## Search over share of I replaced by Cl for a chosen maximum zone-centre vibration frequency of CuI (zinc blende)

The question is which share of I replaced by Cl brings the maximum zone-centre vibration frequency of CuI (zinc blende) to 244.0 cm⁻¹, within 5.0 cm⁻¹. Each run uses PBEsol in VASP. Runs can be made at 0, 25, 50, 75 and 100 % and at no other settings.

Starting at 50 % gives 212.4 cm⁻¹. That is too low, and one run does not show which way to go. A second run at 0 % gives 155.6 cm⁻¹. On a straight line through the last two points, the target lies at about 78 %. A run at the nearest setting, 75 %, gives 232.7 cm⁻¹. Not far enough yet. Continuing to 100 % gives 255.5 cm⁻¹. Neither 75 % nor 100 % gives a result within tolerance of the target, 244.0 cm⁻¹, although the target lies between their results. The nearer one is 75 % (232.7 cm⁻¹). By a straight line between the two, the target would be reached at about 87 %.

Run log, in the order the calculations were made:

```
share replaced (%)  max. vibration at Γ (cm⁻¹)
50                                       212.4
0                                        155.6
75                                       232.7
100                                      255.5
```